Which share of Ta replaced by Nb gives TaS2 (R3m) the wanted density

The task is to find the share of Ta replaced by Nb that gives TaS2 (R3m) a density of 4.52 g/cm³ within 0.10 g/cm³. Each run is a rev-vdW-DF2 calculation in Quantum ESPRESSO. We can run the calculations at 0, 25, 50, 75 and 100 % and at no other setting.

At 0 %, the first calculation gives 7.02 g/cm³.

The first result, taken at the outermost setting, exceeded the target. The search can only move one way from there, so 25 % followed, giving 6.37 g/cm³.

A straight line through the last two runs reaches the target at about 96 %. The nearest available setting is 100 %, which gives 4.51 g/cm³.

That is within the tolerance, so the search stops here.